The question here is which of 10 crystals that contain germanium has a Young's modulus of 396 GPa, within 6 GPa, with the Young's modulus calculated for one candidate at a time at the r2SCAN level in the unnamed code.

The table below lists the volume per atom of each candidate, taken from earlier calculations.

<table>
<tr><th>candidate</th><th>structure</th><th>volume per atom (Å³)</th></tr>
<tr><td>Si7Ge</td><td>Pmm2</td><td>20.44</td></tr>
<tr><td>GeSn2Te4</td><td>C2/m</td><td>31.55</td></tr>
<tr><td>SiGeN2O</td><td>P2_1</td><td>12.81</td></tr>
<tr><td>NaZnGe</td><td>P4/nmm</td><td>20.11</td></tr>
<tr><td>Si7Ge</td><td>Pm</td><td>20.43</td></tr>
<tr><td>Zn2Ge2Sb3P</td><td>C2</td><td>26.06</td></tr>
<tr><td>Ge3Se2S</td><td>Immm</td><td>21.33</td></tr>
<tr><td>Si2Ge4SnPb</td><td>Cm</td><td>25.30</td></tr>
<tr><td>Si2GeSnO8</td><td>P2/m</td><td>9.17</td></tr>
<tr><td>Al2GeC</td><td>P6_3/mmc</td><td>13.11</td></tr>
</table>

Among crystals that contain germanium, earlier results indicate that a larger volume per atom mostly goes together with a lower Young's modulus, which served as a guide in selecting the next candidate.

The search starts with Si2Ge4SnPb, for which the calculation gives 104 GPa. Too low a result leads next to Si2GeSnO8, whose volume per atom of 9.17 Å³ is smaller, and the calculation gives 400 GPa. The calculation for Si2GeSnO8 gives 400 GPa, which meets the target, so two runs suffice.